This section looks among 10 films that contain indium for one whose electron affinity lies within 0.030 eV of 3.465 eV. Each candidate was calculated in turn with HSE06 in VASP. The structures used here had previously been relaxed with r2SCAN.

Earlier calculations give the band gap for every candidate, as shown below.

```
candidate	crystal structure	film	band gap (eV)
CuInS2(110)	I-42d	5.8 Å	1.95
GaInAs2(11-20)	R3m	6.2 Å	0.95
ZnIn4P4S(11-20)	R3m	6.2 Å	1.34
InBiTe2(11-20)	R-3m	4.5 Å	1.01
InN(10-10)	wurtzite	12.3 Å	0.88
ScInO3(11-20)	R3m	5.1 Å	3.35
GaInP2(11-20)	P3m1	6.0 Å	1.79
In3SbAsP(100)	Imm2	10.9 Å	1.14
GaIn4Sb3As2(010)	Cm	4.4 Å	1.83
In3SbAs2(100)	I-4m2	8.8 Å	1.26
```

The choice was guided by earlier results for films that contain indium, in which a larger band gap mostly came with a smaller electron affinity.

A first calculation for In3SbAs2(100) gave 3.799 eV. With the result too high, a larger band gap was called for, and GaIn4Sb3As2(010) (1.83 eV) came next, giving 3.481 eV. With this result inside the tolerance, this crystal is the one sought, found after two runs.